**Controlling the c-axis phonon-limited resistivity at 300 K of NiSb (NiAs type) through the pressure**

Calculations with PBEsol in the unnamed plane-wave code were used to establish the pressure at which NiSb (NiAs type) attained a c-axis phonon-limited resistivity at 300 K of 8.30 μΩ cm, with a tolerance of 0.20 μΩ cm. The grid of settings comprised 0, 5, 10, 15 and 20 GPa only.

The search began at 0 GPa, where the value was 10.57 μΩ cm. A value that was too high came from the first run, which used an extreme setting. The remaining settings all lay on one side, so 10 GPa was taken next, with a result of 8.26 μΩ cm. The result met the target of 8.30 μΩ cm within the tolerance, so no further runs were made.